### TaNbAsP (Imm2): finding the pressure that gives the wanted lattice parameter b

Target: a lattice parameter b of 3.3949 Å for TaNbAsP (Imm2), within 0.0020 Å. To get there, the pressure is changed and each run is calculated in VASP with PBE. We can set up runs at 0, 2.5, 5, 7.5 and 10 GPa and at no other setting.

At 10 GPa the result is 3.3759 Å. Pressure usually shortens the lattice parameters. With the value too low, that points to 5 GPa as the next setting. Result: 3.3953 Å. That is within the tolerance of the target, so the search stops here.